At which biaxial strain in the (001) plane does Fe2Co (Fmmm) attain a Fermi velocity of 3.64 ×10⁵ m/s (tolerance 0.01 ×10⁵ m/s)? This is addressed with PBEsol calculations performed in VASP. Input structures were relaxed with PBE in a separate step. Calculations are available only at the following settings: -3, -2, -1 and 0 %.

The search starts at 0 %, giving 3.79 ×10⁵ m/s. With the first result, obtained at the end of the range, exceeding the target, the remaining candidates all lie on one side. -2 % follows and yields 3.68 ×10⁵ m/s. Taking the last two results as linear gives about -2.7 % for the target. The nearest available setting is -3 %, with 3.64 ×10⁵ m/s. This agrees with the target within the tolerance. The search ends after three runs.